**Picking one of the crystals that contain tungsten by its Fermi velocity**

Take 9 crystals that contain tungsten. We look for a Fermi velocity of 8.55 ×10⁵ m/s, with a tolerance of 0.10 ×10⁵ m/s. We calculate one crystal after another with SCAN in GPAW. Before these calculations, the crystal structures had been relaxed. The method for that was PBEsol.

Each candidate comes with a known mean atomic mass. The table shows these values.

<table>
<tr><th>candidate</th><th>structure</th><th>mean atomic mass (u)</th></tr>
<tr><td>AlWN2</td><td>P-3m1</td><td>59.71</td></tr>
<tr><td>NbWMo</td><td>I4mm</td><td>124.23</td></tr>
<tr><td>NbW3</td><td>P2/m</td><td>161.11</td></tr>
<tr><td>TaWMo</td><td>I4mm</td><td>153.58</td></tr>
<tr><td>NiW3</td><td>Cu3Au type</td><td>152.55</td></tr>
<tr><td>W2Mo</td><td>CdI2 type</td><td>154.54</td></tr>
<tr><td>WMo</td><td>Cmme</td><td>139.90</td></tr>
<tr><td>WMo3</td><td>P2/m</td><td>117.92</td></tr>
<tr><td>AlWMo</td><td>I4mm</td><td>102.26</td></tr>
</table>

Among crystals that contain tungsten, earlier results link the two properties. A higher mean atomic mass mostly comes with a higher Fermi velocity. That guides the next choice.

1. We calculate WMo first and get 7.95 ×10⁵ m/s.
2. Too low. We move to TaWMo, whose mean atomic mass is higher at 153.58 u. That gives 8.65 ×10⁵ m/s.

This is close enough to 8.55 ×10⁵ m/s. So this crystal is the one we wanted.